We are looking for a crystal among 15 crystals that contain calcium with a band gap of 2.032 eV, give or take 0.100 eV. Each candidate is calculated in turn with PBEsol in Quantum ESPRESSO 7.5.

From previous calculations, we already know the formation energy of every candidate. They are listed below.

```
candidate    structure  formation energy (eV/atom)
Ca2MnZnO6       P4/mmm                       -1.93
Ba2Ca2BiSbS       I4mm                       -1.38
Ca2ZnCl2O2      I4/mmm                       -2.30
CaOs4Sb12         Im-3                       -0.11
SrCaO2          P4/nmm                       -2.92
Ca2NbAlO6       P4/mmm                       -3.02
CaLiNbSnO6       F-43m                       -2.34
Ca4SO3           Pm-3m                       -2.61
Ca4SeO3          Pm-3m                       -2.43
CaIn2Si2          P4mm                        0.05
CaSb2             Cmcm                       -0.66
CaPd         CsCl type                       -0.62
Ca5S4O          I4/mmm                       -2.29
NaCaBO3           C2/c                       -2.59
BaCaSi4         C222_1                       -0.39
```

In earlier results for crystals that contain calcium, the crystals with a smaller band gap were mostly the ones with a higher formation energy, so we use the formation energy to guide the search. Starting with Ca2MnZnO6, we get 0.000 eV. That is too low, so we pick a crystal with a lower formation energy next: SrCaO2, whose formation energy is -2.92 eV/atom. It gives 3.324 eV. Drawing a straight line through the last two points, the target should be near a formation energy of -2.54 eV/atom. We take NaCaBO3 (-2.59 eV/atom), the nearest one left, and get 3.103 eV. Too high, so the next candidate should have a higher formation energy. We take Ca5S4O (-2.29 eV/atom) and get 2.030 eV. This crystal meets the target of 2.032 eV within the tolerance, and the search ends.